To find the shear strain between [100] and [001] for which the mean nearest-neighbour distance of FeNi3 (Pmmn) is 2.4720 Å (within 0.0020 Å), I ran a series of PBE calculations in SIESTA. Only 0, +1.5, +3 and +4.5 % can be used as settings.

The first run, at 0 %, gives 2.4905 Å. First run: an extreme setting, and the value is too high. There is nothing further out in that direction, so the search moves the other way. +3 % gives 2.4726 Å. The run at +3 % gives 2.4726 Å, which meets the target of 2.4720 Å.